Screening crystals of space group Cmm2 for a chosen effective hole mass

I looked among 11 crystals of space group Cmm2 for an effective hole mass of 0.82 mₑ, within 0.06 mₑ. The effective hole mass was calculated for one candidate after another, with PBEsol in Quantum ESPRESSO.

The table below lists the band gap of each candidate, taken from earlier calculations.

| candidate | band gap (eV) |
|---|---|
| Mg2ZnCdSe2S2 | 1.8 |
| Ca2MgZnI2N2 | 0.6 |
| Zr2TiSiO8 | 2.2 |
| ZrSi2GeO8 | 2.4 |
| Zn3CdTe2S2 | 0.6 |
| MgCd3Se2S2 | 1.1 |
| HfSi2GeO8 | 2.6 |
| ZnCd3Se2S2 | 0.8 |
| Sr2Ca2As2O | 1.1 |
| NbAg3Te2S2 | 1.0 |
| Si2GeSnO8 | 2.4 |

I relied on a trend seen in earlier results for crystals of space group Cmm2: where the band gap is larger, the effective hole mass is mostly larger as well.

I started with Zn3CdTe2S2, which gives 0.22 mₑ. That is too low, so I turned next to a crystal with a larger band gap: MgCd3Se2S2, whose band gap is 1.1 eV. It gives 0.33 mₑ. Since the result is too low, the next candidate has a larger band gap. I chose Mg2ZnCdSe2S2 (1.8 eV), which gives 0.41 mₑ. Too low, so I looked for a larger band gap and took Zr2TiSiO8 (2.2 eV). The result is 2.34 mₑ. I made four runs in total and did not find the crystal I was looking for. By the rule behind the search and the values obtained, its band gap should lie between 1.8 eV and 2.2 eV. None of the candidates left untried falls in that window. The nearest value came from Mg2ZnCdSe2S2, with 0.41 mₑ.